Locating a crystal with a specified band gap among crystals that contain sodium

The question was which of 15 crystals that contain sodium had a band gap of 3.018 eV, within 0.100 eV. The band gap was calculated for one candidate at a time with PBEsol in VASP. The table below lists the formation energy of the candidates, as obtained in earlier calculations.

```
candidate    structure  formation energy (eV/atom)
NaMo2O4         spinel                       -1.64
NaLiNb2S6          R32                       -0.91
Na3Sc2InS6        C2/m                       -1.47
NaLiTa2S6         Amm2                       -0.85
Na6AsPSe4S4         P1                       -0.77
RbNaTa2O6         Amm2                       -2.70
NaNO3              R3m                       -1.03
Na2SrGeS4        I-42m                       -1.16
Na2TlBC2         P-6m2                        1.19
NaLu2AgO4        I-4m2                       -2.64
NaPH4O5         P2_1/m                       -1.69
NaLaMoO5        P4/nmm                       -2.53
NaLiS3          Cmc2_1                       -0.73
NaCuH2O2            Pm                       -0.95
NaLiGe2           Imm2                        0.10
```

Earlier results for crystals that contain sodium showed that those with a higher formation energy mostly had a smaller band gap, and this guided the choice of candidates.

The first candidate was Na6AsPSe4S4, whose band gap came out as 0.979 eV. To bring the value up, the search moved to a lower formation energy: NaLaMoO5, with -2.53 eV/atom, gave 2.955 eV. It was thus the crystal the search had aimed at, and no further candidates were examined.